I want to find, among 11 crystals that contain scandium, one with an effective electron mass of 0.7 mₑ, within 0.1 mₑ. I compute the candidates one after another with PBE in VASP.

Known values of the band gap, from earlier calculations, for each candidate:

```
candidate,structure,band gap (eV)
Sc2O3,R-3c,4.1
Sc3AlInN5,C2/c,1.1
ScAlIn2N4,Fmmm,0.9
YScIn2N4,C2,0.8
YSc2In2N5,Cmmm,0.5
LaScTa2O8,C2,3.6
Sc5AlN6,R3,0.8
BaSc2SnO6,R32,1.2
ScAlN2,P4/mmm,0.7
LuScAl2O6,Pmma,3.7
Sc2PbS4,Pnma,1.6
```

In earlier results for crystals that contain scandium, the ones with a larger band gap have mostly shown a larger effective electron mass. This guides which candidate I try next.

I start with YScIn2N4. Its effective electron mass comes out as 0.1 mₑ.

The last value is too low. I continue with Sc2PbS4, whose band gap of 1.6 eV is larger, and get 0.7 mₑ.

Sc2PbS4 meets the target of 0.7 mₑ with 0.7 mₑ. The search took two runs.